The aim is to find the strain along [0001] under uniaxial stress at which Sc2Al2In3N7 (R3m) has a volume per atom of 11.051 Å³, to within 0.005 Å³. Runs are made with PBEsol in VASP. Only the following settings can be run: 0, +0.5, +1 and +1.5 %.

At 0 % the result is 10.980 Å³.

The value so far is too low. Since stretching a crystal usually gives it more volume, the next setting should lie on the side that corrects this, so the next run uses +1 %. It gives 11.049 Å³. Since this lies within the tolerance, the setting is accepted and the search ends.